**Finding the pressure that gives CuAgS (P4/nmm) a target lattice parameter a**

Target: a lattice parameter a of 3.7864 Å for CuAgS (P4/nmm), within 0.0090 Å. The setting varied is pressure, and each run is carried out with PBEsol in GPAW 26.7.0. Only the settings 0, 4, 8 and 12 GPa are available for runs in this workflow.

A first calculation at 0 GPa returns 3.9193 Å.

At this point the result is too high. It is known that pressure usually shortens the lattice parameters, so the search moves to 8 GPa, obtaining 3.8072 Å.

Still short of the target, although the direction was correct. A run further on, at 12 GPa, returns 3.7641 Å.

Between 8 GPa and 12 GPa, which are neighbours among the available settings, the result passes through 3.7864 Å without either run landing within the tolerance. The closest result is 3.8072 Å, from 8 GPa. Interpolating linearly gives an estimate of about 9.9 GPa.

All runs from this workflow are summarised in the following table, in order of execution.

```
pressure (GPa)   a (Å)
0               3.9193
8               3.8072
12              3.7641
```